An ionisation energy of 7.66 eV is wanted, within 0.10 eV. The candidates are 10 films that contain zirconium. Each is calculated in turn, with LDA in Quantum ESPRESSO. Values of band gap from earlier calculations are available for all candidates. They are shown here.

| candidate | crystal structure | film | band gap (eV) |
|---|---|---|---|
| Sr2ZrTiO6(100) | I4/m | 11.1 Å | 3.1 |
| ZrTiO4(100) | I-4m2 | 7.7 Å | 3.0 |
| Zr2Hf3O10(100) | – | 9 Å, Zr at the surface | 3.0 |
| ZrO2(010) | P2_1/c | 5.2 Å | 2.2 |
| ZrSiO4(110) | I4_1/amd | 4.6 Å | 3.9 |
| ZrPbS3(010) | Pnma | 7.4 Å | 1.5 |
| Zr2TeSO2(100) | P2_1 | 5.8 Å | 0.9 |
| ZrHfNi2Sn2(11-20) | R3m | 4.2 Å | 0.3 |
| ZrSO(001) | P2_13 | 5.6 Å | 2.2 |
| ZrHfO4(010) | Pc | 10.0 Å | 3.5 |

The choice is guided by earlier results for films that contain zirconium. In these, a larger band gap mostly went with a higher ionisation energy. The first candidate is Sr2ZrTiO6(100). Its ionisation energy comes out as 6.49 eV. Too low a value is found. Next comes ZrSiO4(110), whose band gap is larger, at 3.9 eV. The result is 8.06 eV. A straight line through the last two results puts the target at a band gap of about 3.7 eV. Of the crystals left, ZrHfO4(010) comes nearest, with 3.5 eV. It gives 7.38 eV. The search ends without a match. From the results so far and the search rule, the wanted crystal should have a band gap between 3.5 eV and 3.9 eV. No untried candidate falls in this range. The closest result was obtained for ZrHfO4(010), at 7.38 eV.